Determination of the thickness of a film with (001) faces at which NaH (rock salt) attains a target minimum direct gap

The aim was to find the thickness of a film with (001) faces for which the minimum direct gap of NaH (rock salt) equals 3.77 eV to within 0.03 eV. To this end, PBEsol calculations were run with VASP 6.6.1. The accessible settings are restricted to 7.2, 12, 16.8 and 21.6 Å, and no runs are possible at any other value.

The search was started at 12 Å. The result was 4.01 eV.

The first value lies above the target. To establish which way to proceed, a second run was carried out at 21.6 Å. The result was 3.75 eV. The tolerance is met, and the search is concluded with two runs in total.